This section seeks the biaxial strain in the (11-20) plane that brings the band gap of Tl9Sb2AsS9 (P3m1) to 1.54 eV within 0.01 eV, using a series of PBE calculations in GPAW 26.7.0. The set of settings at which calculations were possible is limited to 0, +1, +2 and +3 %.

At 0 %, the initial run yields 1.50 eV. A value that is too low at an extreme setting leaves only one direction open. Accordingly, +1 % was examined next, and it gave 1.54 eV. With this result inside the tolerance, the search is complete after two runs.